### Reaching a target mean nearest-neighbour distance in TaNbP2 (Imm2) by adjusting the strain along [010] under uniaxial stress

The target is a mean nearest-neighbour distance of 2.4888 Å for TaNbP2 (Imm2), with a tolerance of 0.0007 Å. Runs with MACE-MPA-0+D3(BJ) in MACE are made at different values of the strain along [010] under uniaxial stress until it is met. The accessible settings are limited to 0, +1.5, +3 and +4.5 %.

At 0 %, the first calculation gives 2.4876 Å. Because stretching a crystal usually moves its atoms apart, the search can respond to a value that is too low in a definite way. It continues with +1.5 %. That run gives 2.4910 Å. The neighbouring settings 0 % and +1.5 % bracket the target of 2.4888 Å. Neither result lies within the tolerance. The closer of the two is 0 %, with 2.4876 Å. A straight line between the two results reaches the target at about +0.5 %.